This entry records the search for a crystal, among 10 crystals that contain magnesium, with an effective electron mass of 0.21 mₑ, within 0.01 mₑ. The effective electron mass is calculated with PBE+D3(BJ) in SIESTA, one candidate at a time. The structural parameters on which these values rest were obtained in an earlier relaxation with PBEsol.

Earlier calculations provide the band gap for every candidate, as given in the following table.

| candidate | structure | band gap (eV) |
|---|---|---|
| Ca2Mg2OF6 | Pmmn | 4.77 |
| Mg2SiGeO6 | Cc | 3.58 |
| MgAl4CdS8 | F-43m | 2.58 |
| MgGa2GeN4 | I-4 | 2.03 |
| MgCu2SnS4 | I-4 | 0.52 |
| MgZn3O4 | P3m1 | 1.39 |
| MgZn2CdO4 | Cm | 0.88 |
| MgZnSi2O6 | C2/c | 4.30 |
| Mg2Zn3O5 | Imm2 | 1.61 |
| Mg2SiO4 | P-3m1 | 4.76 |

Previous results for crystals that contain magnesium suggest that the effective electron mass is mostly larger when the band gap is larger, and the candidates are chosen accordingly.

The search begins with MgAl4CdS8, for which the calculated effective electron mass is 0.43 mₑ.

Too high, so MgZn2CdO4 is tried next, with a smaller band gap of 0.88 eV. Its result is 0.18 mₑ.

A linear estimate from the two most recent results places the target near a band gap of 1.08 eV. The closest remaining candidate is MgZn3O4 (1.39 eV), which yields 0.21 mₑ.

After three runs, MgZn3O4 is found to meet the 0.21 mₑ target, with a calculated value of 0.21 mₑ.